### Matching the volume per atom of BaMg2Bi2 (P-3m1) to a target value through the share of Bi replaced by As

The share of Bi replaced by As at which the volume per atom of BaMg2Bi2 (P-3m1) reaches 29.018 Å³, within 0.300 Å³, is sought by calculations with PBEsol in VASP 6.6.1. No settings other than 0, 25, 50, 75 and 100 % were considered in the runs.

Starting at 100 %, a value of 26.423 Å³ is obtained. The first run was made at the extreme setting and gave a value that is too low, so only settings on one side remain. The next run, at 75 %, gives 28.079 Å³. A straight line through the last two runs reaches the target at about 61 %. The nearest available setting, 50 %, gives 29.689 Å³. The target of 29.018 Å³ falls between the results for 50 % and 75 %, which are adjacent settings, yet neither result is within the tolerance. 50 % comes closest, at 29.689 Å³. A straight line between the two results gives about 60 %.